# A prescribed volume per atom for NiB (Cmcm) and the biaxial strain in the (001) plane required to reach it

The following question is considered: at which biaxial strain in the (001) plane is a volume per atom of 7.92 Å³ obtained for NiB (Cmcm), within 0.01 Å³? It is answered by calculations with PBEsol in the unnamed code. The settings open to calculation are restricted to 0, +1, +2 and +3 %.

At +2 %, the first run yields 8.00 Å³.

The value obtained so far is too high. Since stretching a crystal usually gives it more volume, the next run is made at 0 %, which gives 7.84 Å³.

From a straight line through the two most recent results, the target is expected at about +1.0 %. At +1 %, the closest setting available, 7.92 Å³ is obtained.

The target is thus met at +1 %, with 7.92 Å³, after three runs.